Finding a crystal with a chosen surface energy among films with (11-20) faces

Calculations with PBE in the unnamed plane-wave code are used to find which of 13 films with (11-20) faces reaches a surface energy of 2.2 J/m², within 0.1 J/m². We go through the candidates one by one.

Before we begin, it helps to see what is known. Earlier calculations give the following mean nearest-neighbour distances for the candidates.

```
candidate           crystal structure    film  mean nearest-neighbour distance (Å)
SnC(11-20)                       P3m1   3.6 Å                                 1.86
AuPdSn2(11-20)                  P-3m1   4.2 Å                                 2.72
NbSiC2(11-20)                    P3m1   4.8 Å                                 1.90
CaSb2O6(11-20)                  P-31m  10.6 Å                                 2.02
Ge2Sn3C(11-20)                   P3m1   8.3 Å                                 2.43
CaEu(11-20)                   WC type   9.7 Å                                 3.86
In2AsP(11-20)                     R3m   6.4 Å                                 2.59
Hg5Te2S3(11-20)                   R3m   8.8 Å                                 2.56
ZnSiN2(11-20)                    P3m1   4.6 Å                                 1.76
Al2Ga2InSb5(11-20)                R3m   6.7 Å                                 2.70
K2PtC2(11-20)                   P-3m1   7.8 Å                                 2.05
HfTaC2(11-20)                    R-3m   4.8 Å                                 2.19
BN(11-20)                    wurtzite   7.7 Å                                 1.50
```

In earlier results for films with (11-20) faces, crystals with a larger mean nearest-neighbour distance mostly show a lower surface energy. The choice of candidate follows this trend.

1. We begin with SnC(11-20). Its surface energy comes out as 0.6 J/m².
2. We are below the target, so the next crystal should have a smaller mean nearest-neighbour distance. BN(11-20) fits, with 1.50 Å, and gives 2.2 J/m².

The result lies within the tolerance, so we have found the crystal we wanted after two runs.